Among 8 crystals that contain vanadium, we want one whose net spin moment per atom is 0.151 μB, within 0.007 μB. The net spin moment per atom comes from r2SCAN+D3(BJ)-ATM calculations in the unnamed plane-wave code, one crystal at a time. Here is the volume per atom for each candidate, taken from earlier calculations.

```
candidate        volume per atom (Å³)
VPO4 (Cmcm)                     10.66
VW3Se2S6 (P3m1)                 18.69
VWSeS3 (P3m1)                   18.50
HfTiV2O8 (Imm2)                 10.64
VO2 (P2_1/c)                     9.08
Mg4VO5 (I4/m)                    9.39
VO2 (rutile)                     9.67
VO2 (P4_2/mnm)                   9.67
```

We use a trend from earlier results. In crystals that contain vanadium, a larger volume per atom usually comes with a smaller net spin moment per atom. We start with VW3Se2S6. Its net spin moment per atom comes out as 0.081 μB. This falls short. We try VPO4, with a smaller volume per atom of 10.66 Å³. It gives 0.333 μB. The result is too high. Next comes a crystal with a larger volume per atom. We take VWSeS3 (18.50 Å³) and get 0.155 μB. So this crystal is the one we wanted. We stop.